You wanted to know which of the 11 films that contain tin has a work function of 4.320 eV, within 0.050 eV. Since the work function has to be calculated for one candidate at a time, I ran them one after another with LDA in GPAW. The table below lists the mean nearest-neighbour distance of each candidate, taken from earlier calculations.

```
candidate       crystal structure                               film  mean nearest-neighbour distance (Å)
Cu3Sn(0001)              P6_3/mmc                              6.3 Å                                2.583
Ge2Sn2Cl(0001)                  –  14 Å, H-capped, Cl at the surface                                2.433
MnGaSn(100)                P4/nmm                              6.1 Å                                2.521
SrAg2Sn2(100)              I4/mmm                              6.9 Å                                2.817
SnSe(001)               rock salt                             14.9 Å                                2.820
AgAu2Sn(11-20)              P-6m2                              4.2 Å                                2.670
RhSn(001)                   P2_13                              5.1 Å                                2.604
AuSn(11-20)             NiAs type                              4.3 Å                                2.707
Si2Ge2SnC(100)               Imm2                              7.5 Å                                2.065
AuSn2(001)                 I4/mmm                              6.5 Å                                2.940
BeSnAs2(11-20)                R3m                              5.9 Å                                2.315
```

In earlier results for films that contain tin, the ones with a larger mean nearest-neighbour distance mostly have a smaller work function, so I picked candidates with that in mind. To begin with I took BeSnAs2(11-20), which gave 5.421 eV. Being too high, the result pointed to a crystal with a larger mean nearest-neighbour distance. That was SrAg2Sn2(100), at 2.817 Å, with a result of 4.186 eV. The last two results, joined by a straight line, point to a mean nearest-neighbour distance of about 2.763 Å. Among the remaining crystals AuSn(11-20) is closest, with 2.707 Å, and it gave 4.300 eV. That makes this crystal the one being looked for, and the search stops here.